Task: tune the biaxial strain in the (001) plane until Ge2SiN4 (P2_1/m) has a volume per atom of 11.71 Å³, within 0.05 Å³. All runs are PBE in VASP 6.6.1. The available settings are limited to -3, -1.5, 0, +1.5 and +3 %, and the answer must be sought among these.

We started at 0 % and got 11.97 Å³.

The value so far is too high. Since stretching a crystal usually gives it more volume, the next run uses -1.5 %, which gives 11.74 Å³.

That matches 11.71 Å³ within the tolerance. Search finished.